To pin down the biaxial strain in the (010) plane at which Au2IBr (Amm2) had an in-plane stress of -2.8 GPa, within 0.2 GPa, a series of PBE+D3(BJ) runs was made in the unnamed code. Only a fixed set of settings was available for the simulations: -2, -1, +1 and +2 %.

The initial run was made at +1 % and gave 1.0 GPa. With the current value too high, the search drew on a basic fact: more stretching needs more tensile stress. Following it, the next run was made at -2 % and gave -2.9 GPa. With that, the target of -2.8 GPa was met, and the search stopped.